Search among 14 crystals of space group Cmmm that contain fluorine for a density of 3.397 g/cm³, within 0.100 g/cm³. Method: PET-OMat-S in UPET, one candidate per run.

The mean atomic mass of each candidate is already known:

| candidate | mean atomic mass (u) |
|---|---|
| CaCoF4 | 29 |
| MnNiF4 | 32 |
| MgCoF4 | 27 |
| Ta3O7F | 61 |
| Sb3O7F | 45 |
| Nb3O7F | 37 |
| MgNiF4 | 26 |
| FeNiF4 | 32 |
| CdCoF4 | 41 |
| MgMnF4 | 26 |
| ZnCoF4 | 33 |
| MnCuF4 | 32 |
| KAl2TlF8 | 37 |
| NiCuF4 | 33 |

Earlier results for crystals of space group Cmmm that contain fluorine show that those with a higher mean atomic mass mostly have a higher density. This guides the choice of candidates.

1. First candidate: MnNiF4. Its density is 4.157 g/cm³.
2. Above target. MgMnF4, whose mean atomic mass is lower at 26 u, gives 3.415 g/cm³.

This crystal is the one sought. Search complete.